For GaInSbP (R3m) we set out to find the biaxial strain in the (0001) plane at which its density reaches 5.279 g/cm³, within 0.007 g/cm³, by calculation with PBEsol in VASP. Our runs are restricted to -1.5, -1, -0.5 and 0 %, which means any answer must come from among these points.

A first run at 0 % yielded 5.188 g/cm³.
Since stretching a crystal usually lowers its density, and the value found so far was too low, the search shifted to -0.5 %, where the result was 5.227 g/cm³.
Following a straight line through the previous two results, we expected to meet the target at about -1.17 %. The closest available setting, -1 %, gave 5.262 g/cm³.
That step was in the right direction but fell short, and going on to -1.5 % gave 5.298 g/cm³.
With the neighbouring settings -1.5 % and -1 % bracketing the target of 5.279 g/cm³ but neither result within the tolerance, the search concluded without success. Of the two, -1 % came nearest, at 5.262 g/cm³. Linear interpolation between them gives an estimate of about -1.24 %.